**How the pressure sets the mean nearest-neighbour distance of MoSbBr (P-6m2)**

The question is simple: for which pressure does the mean nearest-neighbour distance of MoSbBr (P-6m2) come to 2.706 Å, within a margin of 0.001 Å? Calculations with PBE+D3(BJ) in VASP 6.6.1 supply the answer. Only certain settings are open to the calculations here, namely 0, 1, 2 and 3 GPa.

We begin at 0 GPa, which yields 2.717 Å. Because pressure usually brings the atoms closer together, a value that is too high points towards 1 GPa. Running that setting yields 2.712 Å. A linear estimate from the last two runs points to roughly 2.2 GPa, so the next run is at 2 GPa, the nearest available, giving 2.706 Å. This falls within the tolerance of the target, and the search ends after three runs.